For GaS (single layer), the aim is a band gap of 3.252 eV within 0.006 eV. The strain along the line at right angles to a shortest lattice vector under uniaxial stress is varied, and each setting is calculated with HSE06@PBE in GPAW. These calculations start from structures that had previously been relaxed with PBE. The calculations are restricted to the following settings: -0.5, 0, +0.5 and +1 %.

The initial setting is 0 %, and it gives 3.235 eV.

Because the value lies below the target and the direction is not yet known, we add a run at −0.5 %. It yields 3.250 eV. Since this matches the target of 3.252 eV within the tolerance, no further runs are needed.